Finding the share of Tl replaced by In that gives Tl3SbS4 (I-43m) a chosen lattice parameter a

For Tl3SbS4 (I-43m), the share of Tl replaced by In is to be found at which the lattice parameter a comes to 7.8866 Å ± 0.0060 Å. Each setting is calculated with PBE in VASP. Within this protocol, a run can be made at each of 0, 33.3, 66.7 and 100 %, and at no setting outside this list.

The first run, at 33.3 %, gives 7.8493 Å.

The result falls short of the target. With only one run the direction is unclear, so 0 % is tried as a second point and gives 7.8870 Å.

The deviation from the target is now within the tolerance. The search therefore ends after two runs.

Between the runs, an interpolation places the exact value of 7.8866 Å near 0.4 %.